Which of 12 crystals that contain silicon has a maximum zone-centre phonon frequency without LO shift of 299 cm⁻¹, to within 20 cm⁻¹? We calculate the maximum zone-centre phonon frequency without LO shift for one candidate at a time, using PBEsol in Quantum ESPRESSO.

We can make use of the mean atomic mass, which is known for every candidate and given in this table.

```
candidate,mean atomic mass (u)
Pt2Si (I4/mmm),139.4
LiAlSi (half-Heusler),20.7
Ag2SiF6 (Fm-3m),39.8
Co3PtSi4 (R3),60.5
VPtSi (half-Heusler),91.4
TiSi2C3 (P3m1),23.3
Co3IrSi4 (R3),60.2
ZnSiCS (R3m),34.4
Zr2WSi2 (P4/mbm),84.5
LaCo2Si2 (I4/mmm),62.6
NiRuSi2 (P4/mmm),54.0
Hf2TiSiO8 (Cmm2),46.7
```

Among crystals that contain silicon, a higher mean atomic mass has mostly gone with a lower maximum zone-centre phonon frequency without LO shift in earlier results, and this helps us decide what to try next.

We begin with LiAlSi, which gives a maximum zone-centre phonon frequency without LO shift of 371 cm⁻¹.

Too high. Following the rule of thumb, we move to a higher mean atomic mass and try ZnSiCS (34.4 u), which gives 677 cm⁻¹.

The result for ZnSiCS has moved away from the target, against the rule of thumb, so mean atomic mass is not all that counts. We carry on with the search. We are above the target, so we go to VPtSi, whose mean atomic mass is higher at 91.4 u. This gives 292 cm⁻¹.

That is close enough to the target of 299 cm⁻¹, so the search ends with this crystal.